The task was to find, among 15 zinc vacancies, one whose defect formation energy was 5.587 eV within 0.200 eV. Candidates were calculated one at a time with PET-OMat-S in UPET 0.3.1.

Values of outward shift of the neighbours for all candidates were already available from earlier calculations:

| candidate | crystal structure | defect | mean outward shift of neighbours (Å) |
|---|---|---|---|
| Zn5CdSeS5 | P3m1 | Zn vacancy (site 1 of 5), cell of 35 atoms | -0.03 |
| MgZn2Cd3Te6 | P3m1 | Zn vacancy (site 2 of 2), cell of 35 atoms | -0.06 |
| Zn5CdS6 | P3m1 | Zn vacancy (site 3 of 5), cell of 35 atoms | -0.02 |
| Zn2Cd2Te3Se | Pmm2 | Zn vacancy, cell of 31 atoms | -0.15 |
| ZnSnO3 | R32 | Zn vacancy, cell of 39 atoms | 0.13 |
| Zn5Te2Se2S | R3m | Zn vacancy (next to 4 Te), cell of 29 atoms | -0.23 |
| ZnCd3Te4 | P3m1 | Zn vacancy, cell of 31 atoms | -0.08 |
| MgZnO2 | P3m1 | Zn vacancy, cell of 35 atoms | 0.21 |
| Zn3Te2Se | P3m1 | Zn vacancy (site 4 of 6), cell of 35 atoms | -0.17 |
| Zn3Cd3SeS5 | P3m1 | Zn vacancy (next to 3 S and 1 Se), cell of 35 atoms | 0.07 |
| MgZn4CdO6 | P3m1 | Zn vacancy (site 3 of 4), cell of 35 atoms | 0.25 |
| HfZn2 | cubic Laves | Zn vacancy, cell of 23 atoms | -0.09 |
| Zn3SeS2 | R3m | Zn vacancy (site 5 of 6), cell of 35 atoms | -0.04 |
| ZnCr2Se4 | spinel | Zn vacancy, cell of 27 atoms | -0.01 |
| MgZnF4 | Cmmm | Zn vacancy, −2% biaxial strain in the (001) plane, cell of 23 atoms | 0.12 |

Among zinc vacancies, earlier results had shown that the defect formation energy was mostly higher where the outward shift of the neighbours was larger. We used this to pick candidates. For the first candidate, the Zn vacancy in ZnCd3Te4, the defect formation energy came out as 2.009 eV. This was too low, so the next candidate had a larger outward shift of the neighbours: the Zn vacancy in MgZnO2, at 0.21 Å. It gave 5.589 eV. This crystal was the one sought, which ended the search.